# Finding the pressure that gives Si11Ge3 (Imm2) a target volume per atom

The question here is at which pressure the volume per atom of Si11Ge3 (Imm2) reaches 20.40 Å³, within 0.06 Å³. We answer it with SevenNet-l3i5 calculations in SevenNet 0.13.0. Runs can be done at 0, 1.5, 3 and 6 GPa, but not at any setting in between or beyond.

The search begins at 0 GPa, with a result of 21.08 Å³. The value we have is too high, and we know that pressure lowers the volume per atom. That points us to 1.5 GPa. This run gives 20.73 Å³.

Drawing a straight line through the last two points puts the target near 2.9 GPa, so we run at 3 GPa, the closest setting available, and get 20.41 Å³. This lies within the tolerance, and we stop here after three runs.